We have 12 crystals that contain gallium. We want one with a band gap of 3.0 eV, give or take 0.1 eV. Each candidate is calculated separately with MS2 in VASP 6.6.1. Before these calculations, the crystal structures had been relaxed. The method for that was PBEsol.

Before any run, we have the mean atomic mass of each candidate. It is listed below.

```
candidate,structure,mean atomic mass (u)
GaInN2,P-4m2,53.1
LiGa2CuS4,Ama2,42.3
ScGaN2,R-3m,35.7
AlGaO3,R3c,28.9
GaAuTeS,Aem2,106.6
AlGa3SbAs3,Pm,72.8
GaAlN2,P-4m2,31.2
MnGa2Cu,P4/mmm,64.5
MnGa2Ir,P4/mmm,96.7
AlGaIn6As8,Pm,86.6
AlGa2As2N,Imm2,55.0
ScGaN2,P-4m2,35.7
```

Here is a rule of thumb for crystals that contain gallium. When the mean atomic mass is higher, the band gap is mostly smaller. Earlier results support this, and we use it to choose.

We calculate AlGa2As2N first and get 0.0 eV.

The value is below the target. Next comes a crystal with a lower mean atomic mass: AlGaO3, at 28.9 u. Its result is 4.2 eV.

Above target. We go to GaInN2, with its higher mean atomic mass of 53.1 u, and get 0.3 eV.

Too low. We move to GaAlN2, whose mean atomic mass is lower at 31.2 u. That gives 3.0 eV.

This is close enough to 3.0 eV. So this crystal is the one we wanted.